### The share of O replaced by N at which Al3InO6 (Cm) reaches a target distance to the site's neighbours

The question was at which share of O replaced by N the distance to the site's neighbours of Al3InO6 (Cm) comes to 2.066 Å, within 0.002 Å. We answered it with PET-OMat-S calculations in UPET. The accessible settings are restricted to 0, 5.56, 8.33 and 16.67 %.

At 5.56 %, the first calculation gave 2.073 Å. The result exceeded the target. A second run at 16.67 % was needed to see which way to move, and it gave 2.091 Å. The last two runs define a straight line that meets the target at roughly 1.2 %. The nearest setting we could use was 0 %, and it gave 2.061 Å. No available setting meets the tolerance. The results for 0 % and 5.56 %, two adjacent settings, lie on either side of 2.066 Å. The better of these is 0 %, giving 2.061 Å. Interpolating linearly between them, the target would be reached at about 2.3 %.

The following table summarizes every run in the sequence in which it was carried out.

| share replaced (%) | mean distance to neighbours (Å) |
|---|---|
| 5.56 | 2.073 |
| 16.67 | 2.091 |
| 0 | 2.061 |